**Search over pressure for the wanted minimum direct gap of Y2InCu3O6 (C2/m)**

We want the pressure at which the minimum direct gap of Y2InCu3O6 (C2/m) comes to 3.27 eV, give or take 0.02 eV, and we are finding it with HSE06 in the unnamed plane-wave code. For the geometry, we relied on structures relaxed earlier with r2SCAN. The available settings are 0, 4, 8 and 12 GPa, and nothing in between can be run.

We started at 8 GPa and got 3.44 eV. That is too high, and one run doesn't tell us which way to go, so we tried 0 GPa next. It gives 3.23 eV. The results at 0 GPa and 8 GPa bracket the target, so we tried 4 GPa in the middle ground and got 3.34 eV. Between the neighbouring settings 0 GPa and 4 GPa lies the target of 3.27 eV, and neither result lands within the tolerance. The nearest is 0 GPa at 3.23 eV. For reference, a straight line through both results hits 3.27 eV at about 1.5 GPa.